## Finding the strain along [111] under uniaxial stress that gives SiGe (zinc blende) a chosen minimum optical phonon frequency

The aim here is to find the strain along [111] under uniaxial stress at which SiGe (zinc blende) has a minimum optical phonon frequency of 401.18 cm⁻¹, within 0.70 cm⁻¹. The minimum optical phonon frequency was calculated with PBEsol in VASP. Runs could be performed only at -2, -1, +1 and +2 %.

We started at -1 %, which gives 407.65 cm⁻¹. The result is too high, but with only one point the direction of change is unknown. A second run at -2 % gives 408.88 cm⁻¹. The last step took the value further from the target. Going the other way, to +1 %, gives 400.83 cm⁻¹. This is within the tolerance, so the search is complete. If one interpolates between the runs, 401.18 cm⁻¹ is reached exactly at roughly +0.90 %.